The question is which of 13 films that contain aluminium has a band gap of 1.0 eV, within 0.1 eV. I answer it by calculating the candidates one after another with r2SCAN+D3(BJ)-ATM in the unnamed code.

Before choosing, I collected the mean nearest-neighbour distance of each candidate from earlier calculations, as shown in the following table.

\begin{tabular}{lrrr}
\hline
candidate & crystal structure & film & mean nearest-neighbour distance (Å) \\
\hline
Al2O3(100) & C2/m & 17.4 Å & 1.7807 \\
Al3Pt2(10-10) & P-3m1 & 10.9 Å & 2.4736 \\
TiAl2(100) & Cmmm & 3.9 Å & 2.7600 \\
Al2SiGeO7(010) & Cm & 7.8 Å & 1.7122 \\
Al6As5P(10-10) & P31m & 6.0 Å & 2.4058 \\
SrAlGaSe4(100) & P4/nbm & 11.5 Å & 2.5149 \\
AlGa2As3(100) & Imm2 & 6.0 Å & 2.4324 \\
AlInSbAs(11-20) & P3m1 & 6.6 Å & 2.5345 \\
AlCu8(100) & I4/mmm & 7.6 Å & 2.4699 \\
Al2Cu(010) & Cmcm & 11.7 Å & 2.6175 \\
ScAlN2(110) & P4/mmm & 10.7 Å & 2.0758 \\
MgAl2In3(10-10) & – & 10 Å, Al at the surface & 2.7944 \\
AlGa3As2P2(010) & Cm & 5.9 Å & 2.3623 \\
\hline
\end{tabular}

Earlier results for films that contain aluminium indicate that the band gap tends to be smaller when the mean nearest-neighbour distance is larger, so I chose candidates with this in mind.

First I calculated TiAl2(100), and the band gap is 0.0 eV. The value is below the target. I therefore chose AlInSbAs(11-20), with its smaller mean nearest-neighbour distance of 2.5345 Å, and got 1.0 eV. With this result, I have found the crystal I was looking for, after two runs.